## Finding the right pressure for a target change in volume per atom of SiPbAs2 (R3m)

We want to find the pressure at which SiPbAs2 (R3m) has a change in volume per atom of -5.86 %, to within 0.80 %. The calculations use PET-MAD-S 1.6+D3(BJ) in UPET 0.3.1. In this set of calculations, runs are possible at 1.5, 3, 4.5 and 6 GPa and nowhere in between.

A first run at 6 GPa comes out at -22.07 %. We started at the edge of the range and landed too low. From here the search can only go one way, so we try 3 GPa. This gives -8.99 %. Still short of the target, so we push on to 1.5 GPa, which gives -5.76 %. This lands close enough to -5.86 %, and we stop. For exactly -5.86 %, interpolation between the runs gives about 1.55 GPa.